At what pressure does the minimum direct gap of AlIn2N3 (P-3m1) reach 1.299 eV, to within 0.010 eV? Calculations with revPBE+D3(BJ) in CP2K 2026.2 answer the question. Only certain settings are open to the calculations here, namely 0, 2, 4 and 8 GPa.

We begin at 0 GPa, which yields 1.147 eV. The search began at an extreme setting, and the result came out too low. That leaves settings on one side only. Trying 2 GPa next gives 1.224 eV. On a straight line through the last two points, the target falls at about 3.9 GPa. The closest setting we can use is 4 GPa, and it yields 1.298 eV. The result is within the tolerance, so the search finishes after three runs.